For BaSrO2 (P4/mmm), the goal is an electronic permittivity of 4.197, with a tolerance of 0.005. The setting to vary is the pressure, and each run is a PBEsol calculation in VASP 6.6.1. The available runs cover 0, 3, 6 and 12 GPa and nothing in between.

A first run at 3 GPa returns 4.173. That is too low, and a single run does not show which way to go, so a second run follows at 0 GPa. It gives 4.150. A linear estimate based on the last two runs lands at about 6.1 GPa, so the next run uses 6 GPa, the nearest available setting. It gives 4.198. With the target reached within the tolerance, no further runs are needed. In total the search took three runs.